### Finding the biaxial strain in the (001) plane at which CaPb3 (Cu3Au type) reaches a target volume per atom

At which biaxial strain in the (001) plane the volume per atom of CaPb3 (Cu3Au type) comes to 27.104 Å³, within 0.030 Å³, is settled here by calculations with LDA in GPAW 26.7.0. Only the settings -3, -2, -1 and 0 % were available for the runs.

At −1 %, the first run yields 27.323 Å³.

It is known that stretching a crystal usually gives it more volume. With the present value too high, the next run therefore uses −3 %, which yields 26.930 Å³.

The last two runs, joined by a straight line, place the target at about −2.1 %. At −2 %, the nearest setting to that, the result is 27.119 Å³.

Here the tolerance is met, and the search stops after three runs in total.